The question is which of 9 crystals that contain cadmium has a bulk modulus of 36.12 GPa, within 3.00 GPa. I calculate the bulk modulus with PBE in Quantum ESPRESSO 7.5, one candidate at a time. Here is the formation energy for each candidate, as known from earlier calculations.

```
candidate,structure,formation energy (eV/atom)
Mg2ZnCdS4,I-42m,-1.07
ZnCd2Te3,P3m1,-0.44
MgCdSeS,Pmm2,-0.98
AlInCdO4,R3m,-1.85
ZnCdO2,P-4m2,-1.17
CdHgSeS,P3m1,-0.38
CdTe,zinc blende,-0.45
MgZn2CdO4,Cm,-1.59
Zn2CdHgSe4,P-42m,-0.54
```

Earlier results for crystals that contain cadmium show that those with a higher formation energy mostly have a lower bulk modulus, and I use that to guide the choice. For AlInCdO4, the first candidate, the bulk modulus comes out at 144.08 GPa. Since the result lies above the target, I pick ZnCd2Te3, whose formation energy is higher at -0.44 eV/atom. It gives 38.68 GPa. This lies within the tolerance, so the search ends with this crystal after two runs.